Which of 14 crystals that contain lead has a shear modulus of 42 GPa, within 2 GPa? We calculate the shear modulus for one candidate at a time. Each run uses r2SCAN in the unnamed plane-wave code. The formation energy of each candidate was calculated earlier. The next table gives these values.

```
candidate	formation energy (eV/atom)
Ba2HfPbO6 (P4/mmm)	-2.7757
Cs2GePbI6 (Fm-3m)	-1.1887
ZrTiPb2O6 (R3m)	-2.6195
ZrTiPb2O6 (P4mm)	-2.6291
GeSnPb4 (P3m1)	0.1903
RbPb2AsBr2 (P-6m2)	-1.0107
Sn3PbSe3S (P4/mmm)	-0.4577
Ge2SnPbSe4 (P4/mmm)	-0.2766
YPb3 (Cu3Au type)	-0.3898
RbPbI3 (cubic perovskite)	-1.2355
ScTaPb2O6 (Amm2)	-2.5835
CsRbPb2Cl6 (Pmn2_1)	-1.7658
CdPb5S6 (C2/m)	-0.6883
ScVPb2O6 (Amm2)	-2.3935
```

For crystals that contain lead, earlier results link two properties. A higher formation energy mostly comes with a lower shear modulus. We pick candidates with this in mind. First comes ZrTiPb2O6 (R3m). The calculated shear modulus is 32 GPa. Too low. We move to a lower formation energy and choose Ba2HfPbO6 (−2.7757 eV/atom). The result is 88 GPa. This is too high. So we pick a crystal with a higher formation energy: ZrTiPb2O6 (P4mm), with −2.6291 eV/atom. It gives 46 GPa. The search ends here without a match. Based on the results so far and the rule that guided the search, the wanted crystal should have a formation energy between −2.6291 eV/atom and −2.6195 eV/atom. None of the untried candidates has a formation energy in that range. The closest result was that of ZrTiPb2O6 (P4mm), with 46 GPa. The search took three runs in total.